PET-OMAD-S calculations in UPET are used to find, among 14 crystals of space group Pmm2, one with a shear modulus of 52.6 GPa. A result within 3.0 GPa counts as a match. Candidates are calculated one by one.

For each candidate, the volume per atom is known from earlier calculations. The values follow.

| candidate | volume per atom (Å³) |
|---|---|
| AlAg6Sb | 17.442 |
| HfTi3Si2Ge2 | 15.712 |
| BeCdSeS | 20.379 |
| WMoSiC | 12.702 |
| W5MoN6 | 10.068 |
| HgPbTeS | 29.401 |
| In2SbAs | 31.294 |
| Al4As3P | 22.241 |
| TiTa2WSi4 | 15.027 |
| NbWSiGe | 15.729 |
| Au6GeSn | 17.797 |
| Cu6SnSb | 14.019 |
| AlGa3Sb2P2 | 24.120 |
| Ti2TaMoSi4 | 14.660 |

Earlier data on crystals of space group Pmm2 link the volume per atom to the shear modulus. A larger volume per atom there mostly means a lower shear modulus. This directs the search.

1. First candidate: Au6GeSn, with a shear modulus of 18.9 GPa.
2. The result is below the target. The next candidate should have a smaller volume per atom. W5MoN6, at 10.068 Å³, gives 115.8 GPa.
3. Linear estimate from the last two results: volume per atom of about 15.109 Å³. Nearest remaining candidate: TiTa2WSi4, at 15.027 Å³. Result: 54.0 GPa.

The crystal meets the target. No further candidates are needed.